Problem: which of 15 crystals that contain strontium has a maximum zone-centre phonon frequency without LO shift of 821 cm⁻¹, within 30 cm⁻¹? I calculate the maximum zone-centre phonon frequency without LO shift with PBEsol in VASP 6.6.1, one candidate at a time.

Earlier calculations give the mean nearest-neighbour distance of each candidate, as listed below.

```
candidate,mean nearest-neighbour distance (Å)
SrZnCuGe2 (I-4m2),2.66
SrHfO3 (P4mm),2.18
SrMg2Bi2 (P-3m1),3.03
CsSrBr3 (cubic perovskite),3.20
Sr3PN (Pm-3m),2.72
BaSrF4 (R-3m),2.53
Sr2HfTiO6 (I4/m),2.10
SrCa2S3 (P-3m1),2.86
SrH2 (fluorite),2.51
SrSn2P2 (P-3m1),2.75
Sr2VGaO6 (Fm-3m),2.05
Sr2TaAlO6 (I4/m),2.08
SrCaZr2O6 (Cmmm),2.17
Sr3V2O8 (R-3m),1.88
Sr2ScBiO6 (R-3),2.17
```

In earlier results for crystals that contain strontium, the maximum zone-centre phonon frequency without LO shift is mostly lower when the mean nearest-neighbour distance is larger. This tells me which candidate to try. For SrMg2Bi2, my first candidate, I obtain 226 cm⁻¹. To bring the value up I need a smaller mean nearest-neighbour distance, so I calculate SrHfO3 (2.18 Å) and find 596 cm⁻¹. The value is too low, so the next candidate is Sr3V2O8, with a smaller mean nearest-neighbour distance of 1.88 Å. It yields 891 cm⁻¹. Linear estimate: a mean nearest-neighbour distance of about 1.95 Å. Among the remaining crystals Sr2VGaO6 is closest, with 2.05 Å, and I find 806 cm⁻¹. This crystal meets the requirement, and the search ends.